What biaxial strain in the (001) plane gives PbTiO3 (P4mm) a mean nearest-neighbour distance of 2.0413 Å, within 0.0020 Å? LDA calculations in SIESTA provide the answer. The choice is limited to 0, +0.8, +1.6 and +2.4 %, since runs are possible only there.

At +0.8 %, the first run gives 2.0360 Å. +1.6 % comes next and gives 2.0450 Å. It was chosen because the value so far is too low and stretching a crystal usually moves its atoms apart. The target of 2.0413 Å falls between the results for the adjacent settings +0.8 % and +1.6 %, and neither is within the tolerance. Interpolation gives about +1.27 %. Of the settings available, +1.6 % is closest, with 2.0450 Å.